Finding the pressure that gives InBSb2 (R3m) the wanted lattice parameter c

The aim is to locate the pressure for which InBSb2 (R3m) has a lattice parameter c of 21.11 Å, accurate to 0.01 Å, and VASP calculations at the r2SCAN level serve this purpose. It should be kept in mind that the available settings are limited to 0, 1.5, 3 and 4.5 GPa.

The first run, at 0 GPa, gives 21.20 Å. The result so far was too high, and since pressure usually shortens the lattice parameters, the next run used 3 GPa, which gave 21.02 Å.

The last two results, joined by a straight line, point to a setting of about 1.5 GPa. The nearest one, 1.5 GPa, gives 21.11 Å. This lies within the tolerance, and the search ended there.